### Tuning the maximum zone-centre phonon frequency without LO shift of ScInN2 (R-3m) through the biaxial strain in the (0001) plane

The biaxial strain in the (0001) plane is varied until the maximum zone-centre phonon frequency without LO shift of ScInN2 (R-3m) lies within 3.0 cm⁻¹ of 519.8 cm⁻¹. The maximum zone-centre phonon frequency without LO shift is obtained with MACE-MPA-0 in MACE. Only the settings -2, -1, 0, +1 and +2 % are available for calculation.

The search starts at 0 %, which gives 495.2 cm⁻¹.

Too low a value results. A second run at +1 % is made to find the direction and gives 481.9 cm⁻¹.

A straight line through the last two runs reaches the target at about −1.8 %. The nearest available setting is −2 %, which gives 521.9 cm⁻¹.

The target is met within the tolerance. The search ends with this run.

The table below summarizes the runs described above in their original sequence.

```
strain (%),"max. phonon at Γ, no LO shift (cm⁻¹)"
0,495.2
1,481.9
-2,521.9
```